The goal is to find, among 11 crystals that contain silver, a crystal whose density is 3.968 g/cm³ to within 0.200 g/cm³. The density was computed with PBE in VASP, candidate by candidate. Known mean atomic mass for all candidates:

```
candidate	mean atomic mass (u)
NiAg2Ru (R3m)	93.9
BaAg2SnSe4 (I222)	98.5
Li2AgSb (Cmcm)	60.9
CuAgO4 (Imma)	39.2
Ag3PO4 (P-43n)	52.3
NaSc2AgSe4 (P4/mmm)	67.1
NaAgAuAs (C2/m)	100.7
In2CuAgSe4 (I-42m)	89.6
Li2AgP (P6_3/mmc)	38.2
Li12Ag3Hg (Pm-3m)	38.0
LiAgH3 (R3c)	23.6
```

For crystals that contain silver, earlier results suggest that those with a higher mean atomic mass mostly have a higher density too. That helps narrow down which candidate to try.

Starting with Li12Ag3Hg, the calculated density is 3.727 g/cm³. That's too low, so next is a crystal with a higher mean atomic mass: CuAgO4, at 39.2 u. It gives 4.845 g/cm³. That's above the target. Next is Li2AgP, whose mean atomic mass is lower at 38.2 u, and it gives 4.036 g/cm³. This crystal fits 3.968 g/cm³, which means the search is over after three runs.